### Tuning the band gap of TaAlO4 (C2/m) by varying the strain along [010] under uniaxial stress

For TaAlO4 (C2/m), which strain along [010] under uniaxial stress gives a band gap of 5.865 eV, to within 0.008 eV? Calculations with HSE06@PBE, run in GPAW, will tell us. Each crystal structure was first relaxed with PBE, and the calculations were then performed on the relaxed structures. Calculations can only be run at the following settings: 0, +1.5, +3 and +4.5 %.

At 0 %, the first calculation gives 5.973 eV. At the extreme setting the value is too high. With no setting further out to try, the search has to continue on the opposite side, and +1.5 % is the next candidate. Its result is 5.919 eV. A linear estimate from the last two runs puts the target at about +3.0 %. The nearest setting we can use is +3 %, giving 5.866 eV. This result is close enough to the target, so no further runs are needed.